The aim here is to find, among 12 crystals of space group I4mm that contain germanium, one with a longitudinal speed of sound of 4.04 km/s to within 0.10 km/s. Each candidate gets its own PET-OMAD-S calculation in UPET 0.3.1, one after the other. The mean atomic mass is already known for every candidate and is listed below.

```
candidate     mean atomic mass (u)
Ti3TaGe2                     78.30
Ti3NbGe2                     63.63
WSiGe                        94.85
Pd2Pt2SiGe3                 106.12
MoSiGe                       65.55
SrAgGe3                      82.68
VSiGe                        50.55
SrAuGe3                     100.50
SrMg2InGe                    64.74
SrPdGe3                      82.39
SrCuGe3                      73.81
Zr4Ag4Si3Ge5                 77.74
```

Among crystals of space group I4mm that contain germanium, a higher mean atomic mass has mostly gone with a lower longitudinal speed of sound in earlier results, so that is our guide here.

1. First up is SrAgGe3, with a longitudinal speed of sound of 3.77 km/s.
2. The value is too low, so we went for Ti3TaGe2, which has a lower mean atomic mass of 78.30 u. It gives 5.15 km/s.
3. Drawing a straight line through the two latest results, the target should sit at a mean atomic mass of roughly 81.82 u. Among those left, SrPdGe3 is nearest at 82.39 u. Its result is 4.05 km/s.

With that, we have found the crystal we wanted, and no further candidates need checking.